Among 9 crystals that contain rhodium, one with a net spin moment per atom of 1.27 μB, within 0.05 μB, was sought. Each candidate was calculated in turn with PBE in the unnamed plane-wave code.

The table below lists the volume per atom of each candidate, taken from earlier calculations.

```
candidate	structure	volume per atom (Å³)
TaCo3Rh3W	P-4m2	13.26
Mn2Rh2Pb3Sb	Pm	21.53
Fe2Ni5Rh	Pmmm	11.64
Co2Pt3Rh	P4/mmm	13.97
Mn2Rh2SbAs3	Pm	15.90
MnRh2Ge	Heusler	14.01
Mn2In3Rh2Sb	Pm	18.34
Co2NiRh	Pmm2	11.90
Co4NiRh2	Imm2	11.98
```

The choice was guided by earlier results for crystals that contain rhodium, in which a larger volume per atom mostly went with a smaller net spin moment per atom.

The search began with MnRh2Ge, which gave 1.18 μB. The value was below the target. A smaller volume per atom was needed, and TaCo3Rh3W, at 13.26 Å³, gave 0.07 μB. With TaCo3Rh3W, the result moved away from the target despite its volume per atom. The rule of thumb did not hold here, and the search went on. Being too low, the result pointed to a smaller volume per atom. Co2NiRh (11.90 Å³) was calculated next and gave 1.24 μB. The crystal sought had been found, after three runs.